In this exercise, the maximum zone-centre phonon frequency without LO shift of 10 crystals that contain iridium is calculated one candidate at a time, using r2SCAN in the unnamed code, until one comes within 6 cm⁻¹ of 243 cm⁻¹. The following table gives the known mean atomic mass for each candidate.

| candidate | mean atomic mass (u) |
|---|---|
| AgIrW2 (Pmm2) | 167 |
| AlCuIrRu (P4mm) | 96 |
| CeIr5 (P6/mmm) | 184 |
| Al3Ir2 (P-3m1) | 93 |
| LaIrSi3 (I4mm) | 83 |
| NiIrRu2 (P3m1) | 113 |
| Al3NiPtIr (P4mm) | 88 |
| CuIrW2 (Pmm2) | 156 |
| CuIr3 (P-6m2) | 160 |
| TaCo2Ir (P4/mmm) | 123 |

In earlier results for crystals that contain iridium, crystals with a higher mean atomic mass have usually had a lower maximum zone-centre phonon frequency without LO shift. The search makes use of this trend.

We start with Al3Ir2. Its maximum zone-centre phonon frequency without LO shift is calculated to be 369 cm⁻¹.

The value lies above the target, and the next choice is therefore CuIrW2, with a higher mean atomic mass of 156 u. Its result is 230 cm⁻¹.

The value lies below the target, and the next choice is therefore NiIrRu2, with a lower mean atomic mass of 113 u. Its result is 268 cm⁻¹.

Since the value is too high, we try TaCo2Ir, whose mean atomic mass is higher at 123 u. The result is 246 cm⁻¹.

The target of 243 cm⁻¹ is met within the tolerance, so this is the crystal we wanted.